Finding the biaxial strain in the (0001) plane at which Hg2TeS (P3m1) reaches a target volume per atom

We look for the biaxial strain in the (0001) plane at which Hg2TeS (P3m1) has a volume per atom of 29.18 Å³. A difference of 0.07 Å³ is allowed. The runs use PBEsol in GPAW. The available settings are -2, -1, 0, +1 and +2 %. Runs at any other setting are not possible.

At -1 %, the first run gives 29.55 Å³.

From physics we know that stretching a crystal usually gives it more volume. The current value is too high, so we move to -2 %. The result is 29.22 Å³.

This is close enough to 29.18 Å³. The search ends after two runs.